We search 9 crystals of space group I-4m2 for a crystal with a minimum optical phonon frequency of 43 cm⁻¹, accepting deviations up to 5 cm⁻¹. Each candidate is calculated separately with PET-OMat-S in UPET. Earlier calculations provide the bulk modulus for every candidate, and these values are collected in the table below.

| candidate | bulk modulus (GPa) |
|---|---|
| Si4Ge2SnC3 | 113.82 |
| AlSb2P3 | 52.52 |
| Nb4CN2 | 249.06 |
| AlGa2In2P5 | 69.49 |
| InB2AsP2 | 103.97 |
| Si6GeC7 | 201.63 |
| In5As2N3 | 79.47 |
| Cd2HgTe2Se | 36.91 |
| Si5C | 108.57 |

Among crystals of space group I-4m2, a higher bulk modulus has in earlier results mostly gone together with a higher minimum optical phonon frequency. The search uses this to decide which candidate to try.

1. The calculation for Si5C, the first candidate, yields 137 cm⁻¹.
2. This is too high, so the next candidate should have a lower bulk modulus. We choose AlSb2P3, whose bulk modulus is 52.52 GPa, and obtain 21 cm⁻¹.
3. The straight line through the last two results hits the target near 63.15 GPa in bulk modulus. Of the crystals left, AlGa2In2P5 is nearest, with 69.49 GPa. It comes out at 58 cm⁻¹.

With the target set at 43 cm⁻¹, the computed values and the rule behind the search indicate that the crystal sought should have a bulk modulus somewhere between 52.52 GPa and 69.49 GPa. None of the untried candidates lies in that range, so the search ends after three runs. The result that came nearest was 58 cm⁻¹, obtained for AlGa2In2P5.